The aim here is to find the biaxial strain in the (100) plane at which the volume per atom of Ta2NbVO10 (Pm) reaches 13.65 Å³, within 0.03 Å³. This is done with calculations using r2SCAN in VASP. Only a fixed set of settings is available for the runs, namely -1, 0, +1 and +2 %.

The value at 0 %, the first setting tried, is 13.45 Å³. The current result is too low. From physics it is known that stretching a crystal usually gives it more volume. Following this, the next run used +1 % and gave 13.64 Å³. This meets the target of 13.65 Å³ within the tolerance, and the search ends.